The aim is to find, among 11 crystals of space group P4/mmm, one with a density of states near the Fermi level of 0.121 states/eV per atom to within 0.010 states/eV per atom. I compute the density of states near the Fermi level for one candidate at a time using HSE06 in VASP 6.6.1. For the crystal structures, I relied on a prior relaxation performed with r2SCAN.

Each candidate's mean atomic mass is known in advance, as listed in the following table.

\begin{tabular}{lr}
\hline
candidate & mean atomic mass (u) \\
\hline
PtRu & 148 \\
CrIr & 122 \\
TaNbRh6 & 111 \\
AlFe5Si4 & 42 \\
Pt2SeS & 125 \\
BaGa2SnO6 & 49 \\
VGa & 60 \\
TiTaPb2O6 & 74 \\
Hf3Pd5 & 133 \\
Ti3Pd5 & 84 \\
In2AsP & 84 \\
\hline
\end{tabular}

Since earlier results for crystals of space group P4/mmm mostly pair a higher mean atomic mass with a higher density of states near the Fermi level, I use the mean atomic mass to pick which candidate to try. I start with In2AsP, whose density of states near the Fermi level comes out as 0.427 states/eV per atom. With the result above the target, I move to AlFe5Si4, whose mean atomic mass of 42 u is lower. The calculation gives 0.121 states/eV per atom. I therefore take this crystal as the one I was looking for, since its result meets the target within the tolerance. In total I made two runs.